# Finding a crystal with a given density among crystals that contain copper

Which of 9 crystals that contain copper has a density of 6.724 g/cm³, within 0.100 g/cm³? The density is calculated for one candidate at a time with PET-MAD-S 1.6 in UPET.

The mean atomic mass of each candidate is known in advance and given below.

| candidate | mean atomic mass (u) |
|---|---|
| CuO (zinc blende) | 40 |
| CuAgO (P4_322) | 62 |
| CdCu2SiTe4 (Aem2) | 97 |
| Cu3NF3 (Pm-3m) | 37 |
| InCu2 (P6_3/mmc) | 81 |
| In5CuAgSn (P4mm) | 108 |
| ZrZnCu2S4 (I-42m) | 51 |
| SrCuAs (P6_3/mmc) | 75 |
| CuAuPdSn2 (P3m1) | 121 |

In earlier results on crystals that contain copper, the density was mostly higher for those with a higher mean atomic mass. This trend guides the choice. The search starts with CuO, which yields 5.922 g/cm³. The value is too low. Moving to a higher mean atomic mass, we take ZrZnCu2S4, whose mean atomic mass is 51 u, and obtain 4.322 g/cm³. ZrZnCu2S4 goes against the rule of thumb, since its result lies further from the target. The mean atomic mass alone does not decide the outcome. Since the value falls short of the target, we pick InCu2, with a higher mean atomic mass of 81 u. Its result is 8.989 g/cm³. A linear estimate from the last two results places the target near a mean atomic mass of 66 u. The closest candidate left is CuAgO, at 62 u, which yields 6.735 g/cm³. This crystal is the match, and the search concludes.